Searching crystals of space group Fm-3m that contain oxygen for a wanted lattice parameter a

Which crystal should we pick? The candidates are 12 crystals of space group Fm-3m that contain oxygen. The goal is a lattice parameter a of 7.7677 Å, within 0.0200 Å. We compute the lattice parameter a of each candidate separately, with PET-OMAD-S in UPET. To guide the choice, we use the mean atomic mass. It is known for all candidates, as listed below.

\begin{tabular}{lr}
\hline
candidate & mean atomic mass (u) \\
\hline
Ba2TaBiO6 & 76 \\
Sr2NbAlO6 & 39 \\
LiW2O6 & 52 \\
RbW2O6 & 61 \\
Ba2LiOsO6 & 57 \\
K2TaAsO6 & 43 \\
Sr2TaInO6 & 57 \\
BaSrHf2O6 & 68 \\
Ba2ZrGeO6 & 53 \\
Ba2CaMoO6 & 51 \\
Ba2TiPbO6 & 63 \\
Ba2ZrTiO6 & 51 \\
\hline
\end{tabular}

We can use a trend seen in crystals of space group Fm-3m that contain oxygen. Those with a higher mean atomic mass mostly have a larger lattice parameter a. Our first calculation is for BaSrHf2O6. It gives 8.2505 Å. Too high, so the next pick has a lower mean atomic mass. That is Ba2CaMoO6, at 51 u, and it comes out at 8.3489 Å. The result for Ba2CaMoO6 moved away from the target. This goes against the rule of thumb. So the mean atomic mass is not all that counts. We carry on. Since the value exceeds the target, the next candidate should have a lower mean atomic mass. This is Sr2NbAlO6, at 39 u, which yields 7.7681 Å. We have found the crystal we were looking for. The search is over.